**Locating the share of La replaced by Sc at which LaLuS3 (Pnma) reaches a set bulk modulus**

At which share of La replaced by Sc does the bulk modulus of LaLuS3 (Pnma) reach 69.40 GPa, within 0.60 GPa? We answer this with PET-OMAD-S calculations in UPET. Only the settings 25, 50, 75 and 100 % can be computed, and the search is restricted to them.

At 50 %, the first result is 60.69 GPa. The first value is too low, and one point gives no direction. The run at 75 % returns 62.74 GPa.

The change was in the right direction but too small. The next run, at 100 %, yields 69.24 GPa. With this, the target is met and the search is complete.